Target: a density of 6.26 g/cm³ (tolerance 0.02 g/cm³) for Ba2TiNbO6 (P4/mmm), to be reached by adjusting the biaxial strain in the (001) plane. Method PBE, code GPAW. The available settings are -2, -1, 0, +1 and +2 %, and runs at any other setting are not possible.

The search begins at +1 %, which gives 6.17 g/cm³. Value too low. The correction follows from the fact that stretching a crystal usually lowers its density, so 0 % is run next and gives 6.26 g/cm³. This matches the target within tolerance. Two runs in total.